Sought is a crystal among 10 crystals of space group P-6m2 that contain sulfur whose volume per atom lies within 0.600 Å³ of 26.461 Å³. Calculations use MACE-MPA-0 in MACE, one candidate after another.

For all candidates, the mean atomic mass is given below:

| candidate | mean atomic mass (u) |
|---|---|
| Sc2GaInS6 | 46.7 |
| CoNiSeS | 57.2 |
| BaSrSn2S6 | 65.5 |
| InSbS2 | 75.2 |
| LiScS2 | 29.0 |
| In6SiS | 93.6 |
| NaLiS2 | 23.5 |
| Co2SeS | 57.2 |
| In6CS | 91.6 |
| In6GeS | 99.2 |

Since earlier results for crystals of space group P-6m2 that contain sulfur mostly pair a higher mean atomic mass with a larger volume per atom, this trend directs the search. Starting with LiScS2, the result is 21.161 Å³. Since the value is too low, the search moves to a higher mean atomic mass. The choice is Sc2GaInS6 (46.7 u), which gives 22.267 Å³. That is too low, so a crystal with a higher mean atomic mass comes next: BaSrSn2S6, with a mean atomic mass of 65.5 u. It gives 26.138 Å³. This is the crystal that was looked for, so the search ends here.